# Screening crystals of space group Pc by transverse speed of sound

The question is which of 10 crystals of space group Pc reaches a transverse speed of sound of 2.50 km/s, to within 0.06 km/s. Each candidate is calculated separately with MACE-MPA-0, using MACE.

The table below lists the mean nearest-neighbour distance for each candidate. These values come from earlier calculations.

```json
[
  {"candidate": "Zn2SiGeAs4", "mean nearest-neighbour distance (Å)": 2.4256},
  {"candidate": "Al4As3P", "mean nearest-neighbour distance (Å)": 2.4270},
  {"candidate": "HfVS4", "mean nearest-neighbour distance (Å)": 2.4371},
  {"candidate": "Y3InO6", "mean nearest-neighbour distance (Å)": 2.2232},
  {"candidate": "HfVSe4", "mean nearest-neighbour distance (Å)": 2.5855},
  {"candidate": "HfVO4", "mean nearest-neighbour distance (Å)": 1.9424},
  {"candidate": "TaNbN2", "mean nearest-neighbour distance (Å)": 2.2180},
  {"candidate": "Si6GeSn4C", "mean nearest-neighbour distance (Å)": 2.2725},
  {"candidate": "Cd2GeSnAsP3", "mean nearest-neighbour distance (Å)": 2.4650},
  {"candidate": "HfWO4", "mean nearest-neighbour distance (Å)": 2.0986}
]
```

Among crystals of space group Pc, a larger mean nearest-neighbour distance mostly goes with a lower transverse speed of sound, as earlier results show. We use this to choose among the candidates.

1. First, Y3InO6 is calculated. The result is a transverse speed of sound of 3.17 km/s.
2. The result is above the target. The next choice is a crystal with a larger mean nearest-neighbour distance: HfVS4, at 2.4371 Å. It gives 2.22 km/s.
3. Linear estimate from the last two results: mean nearest-neighbour distance about 2.3741 Å. The nearest remaining candidate, Zn2SiGeAs4 at 2.4256 Å, gives 2.49 km/s.

The value is within the tolerance. This crystal is therefore the one sought, and the search ends after three runs.